I want the biaxial strain in the (11-20) plane that brings the volume per atom of CoPdSO (R3m) to 12.792 Å³, within 0.020 Å³, and I find it through PBEsol calculations in Quantum ESPRESSO 7.5. Runs are possible at -2, -1, 0, +1 and +2 %, and at no settings outside this list.

My first run is at 0 % and gives 12.545 Å³.

So far the result has been too low. Stretching a crystal usually gives it more volume, which is why I chose +2 % for the next run. The result was 12.793 Å³.

With that, the target is met and no further runs are needed.